We have 13 crystals that contain gallium to choose from. We want one with a band gap of 0.463 eV, give or take 0.060 eV. Each candidate is calculated in turn with vdW-DF-cx in VASP 6.6.1. The geometry of each crystal was relaxed earlier, using r2SCAN.

Here is the mean atomic mass of each candidate. These values are already known.

| candidate | structure | mean atomic mass (u) |
|---|---|---|
| Al4GaAs5 | Cm | 55 |
| GaAlN2 | C2/m | 31 |
| Al3Ga2Sb5 | R3m | 83 |
| YGa3 | Cu3Au type | 75 |
| GaIn3Cd2O8 | R-3m | 55 |
| Ga2PN | P4/mmm | 46 |
| GaP | rock salt | 50 |
| GaN | rock salt | 42 |
| GaCd2AgSe4 | I-42m | 90 |
| Sc3Al2GaN6 | Amm2 | 29 |
| GaInTe2 | R-3m | 110 |
| GaAuTe2 | C2/m | 130 |
| AlGa5As6 | Cm | 69 |

Earlier results for crystals that contain gallium show that those with a higher mean atomic mass mostly have a smaller band gap. We use this to guide the choice.

1. First up is GaInTe2, with a band gap of 0.000 eV.
2. We are below the target. So we look for a lower mean atomic mass. GaCd2AgSe4, at 90 u, gives 0.334 eV.
3. Using a straight line through the last two results, we aim for a mean atomic mass near 82 u. The best match left is Al3Ga2Sb5, at 83 u. It gives 0.477 eV.

The search is over after three runs: this crystal is the one we were looking for.